**Screening sheets that contain chlorine by ionisation energy**

The task: among 10 sheets that contain chlorine, find one with an ionisation energy of 7.19 eV, within 0.10 eV. Each candidate takes a PBE calculation in CP2K, run one after another. From earlier calculations we already know the band gap for each candidate:

```
candidate  band gap (eV)
CdSiCl6            3.661
CdSnCl6            2.706
CaCl2              5.869
AgPb4ClO4          2.742
ZrCl2              1.062
Cd2Br3Cl           3.299
LaClO              4.674
In2ICl             2.023
TiCdCl6            2.007
ZrSnN2Cl2          1.220
```

Among sheets that contain chlorine, a larger band gap mostly goes with a higher ionisation energy, according to earlier results. This helps us choose.

Starting with CdSiCl6, we get an ionisation energy of 7.66 eV.

Since the value is too high, the next candidate has a smaller band gap: Cd2Br3Cl with 3.299 eV, giving 7.50 eV.

A linear estimate from the last two results points to a band gap near 2.598 eV. The closest remaining candidate is CdSnCl6, at 2.706 eV, which gives 8.08 eV.

The rule of thumb fails for CdSnCl6: its result moved away from the target. The band gap is not the whole story, so we go on. Since the value is too high, the next candidate has a smaller band gap: TiCdCl6 with 2.007 eV, giving 7.91 eV.

To come down, we choose ZrSnN2Cl2, whose band gap is smaller, at 1.220 eV. Its result is 7.24 eV.

That is close enough to the target of 7.19 eV, so this crystal is the answer.